Target: a density of 5.277 g/cm³ for In2SbP (P-4m2), within 0.010 g/cm³. Setting to vary: share of In replaced by Ga. Each value is calculated with PET-MAD-S 1.6 in UPET 0.3.1. Only 0, 25, 50, 75 and 100 % can be used as settings.

We start at 25 %. The result is 5.237 g/cm³.

That is below the target. A single run cannot tell the direction, so we also try 0 %. It gives 5.282 g/cm³. That is close enough to 5.277 g/cm³. We stop here.